We want the strain along [010] under uniaxial stress that brings the density of CdSn2O3 (C2/m) to 5.94 g/cm³. A deviation of up to 0.01 g/cm³ is accepted. The runs use PBE, in the unnamed code. Bear in mind that the runs are limited to -2.4, -1.2, 0, +1.2 and +2.4 %.

A first calculation at 0 % gives 5.90 g/cm³.

The current value is too low. It is known that stretching a crystal usually lowers its density. This points towards -1.2 %, which gives 5.94 g/cm³.

The target is met, so the search finishes.